### Setting strain along the line at right angles to a shortest lattice vector under uniaxial stress to reach a chosen band gap in MoS2 (single layer)

For MoS2 (single layer), the question is which strain along the line at right angles to a shortest lattice vector under uniaxial stress yields a band gap of 1.795 eV, within 0.008 eV. The answer is sought through PBEsol calculations performed with VASP 6.6.1. Calculations are available only at the following settings: -1.6, -0.8, 0, +0.8 and +1.6 %.

The search begins at 0 %, which gives 1.815 eV. A second run is needed to find the direction, the first value being too high. It is made at +0.8 % and gives 1.777 eV. No available setting meets the tolerance. The target of 1.795 eV lies between the results for 0 % and +0.8 %, which are neighbouring settings, yet neither result is close enough. The nearest is +0.8 %, with 1.777 eV. Linear interpolation between the two results reaches the target at about +0.42 %.